Looking among 14 crystals of space group Amm2 that contain ruthenium for a mean nearest-neighbour distance of 2.6368 Å within 0.0100 Å. Mean nearest-neighbour distance is calculated for one candidate at a time, with PBEsol in VASP 6.6.1.

Known mean atomic mass of the candidates:

```
candidate	mean atomic mass (u)
Nb2Ru3MoSi3	74.4
PdRu5SiGe2	87.2
NbAlRu	73.7
TiTaNb2Ru4	102.4
Ta2Ru3MoSi3	93.9
Hf3Co2RuB3	87.4
TiNbAl3NiRu4	68.5
TiNbAl3PtRu4	82.1
Nb2Al3CuRu4	73.5
TiTaNbRu3	104.2
IrRu5WMo	122.2
PdRu3Si4	65.2
V2Ru3MoSi3	65.0
SrRu2PbO6	59.3
```

For crystals of space group Amm2 that contain ruthenium, earlier results link a higher mean atomic mass mostly to a larger mean nearest-neighbour distance, which guides the next choice.

Nb2Ru3MoSi3 first: 2.4891 Å. That is too low, so the next candidate has a higher mean atomic mass: Hf3Co2RuB3, with 87.4 u. It gives 2.3181 Å. Against the rule of thumb, Hf3Co2RuB3 lies further from the target. Mean atomic mass is not the whole story. Continuing. We are too low. A crystal with a higher mean atomic mass should help. IrRu5WMo has 122.2 u and gives 2.6675 Å. The result is too high, so TiTaNbRu3 follows, its mean atomic mass lower at 104.2 u. Result 2.6348 Å. This is the crystal sought, found after four runs.